### Finding the biaxial strain in the (0001) plane that gives BP (wurtzite) the wanted maximum zone-centre phonon frequency without LO shift

Which biaxial strain in the (0001) plane gives BP (wurtzite) a maximum zone-centre phonon frequency without LO shift of 778.4 cm⁻¹, within 4.0 cm⁻¹? Calculations with PET-OMAD-S in UPET settle this. We can run the calculations only at -1, 0, +1 and +2 %.

Our first run uses 0 % and returns 788.4 cm⁻¹. The value is too high. With only one run we cannot tell the direction, so a second run at −1 % follows and gives 805.9 cm⁻¹.

The linear estimate from the last two runs points to about +0.6 %, so we run the nearest setting, +1 %, and get 769.1 cm⁻¹. Our runs at 0 % and +1 % enclose 778.4 cm⁻¹, but both miss it by more than the tolerance, and no setting lies between them. We therefore report +1 % as the closest, with 769.1 cm⁻¹. A linear estimate places 778.4 cm⁻¹ at about +0.5 %.